The volume per atom of crystals of space group P6_3/mmc that contain indium: picking a crystal that meets a target

Let us find, among 10 crystals of space group P6_3/mmc that contain indium, one whose volume per atom is 21.2 Å³ within 0.6 Å³. We calculate the candidates one by one with PBE in VASP. For every candidate the mean atomic mass is already known. Here it is:

```
candidate,mean atomic mass (u)
AlInO3,38
GdInPb,160
LuInO3,68
AlInS3,48
Nb2InC,78
AlInTe3,105
InAgO2,64
AlInSe3,76
Ga3In,81
CaVIn9,102
```

For crystals of space group P6_3/mmc that contain indium, earlier results show the mean atomic mass and the volume per atom mostly rising together, so a higher mean atomic mass suggests a larger volume per atom. That guides our choice.

Starting with LuInO3, we get 14.0 Å³.

Since the result is too low, AlInTe3 comes next. Its mean atomic mass of 105 u is higher. The calculation gives 32.5 Å³.

Using a linear estimate through the last two points, we aim for a mean atomic mass of about 82 u. That leads us to Ga3In, with 81 u, and the result is 21.3 Å³.

That matches the target of 21.2 Å³, so the search ends with this crystal.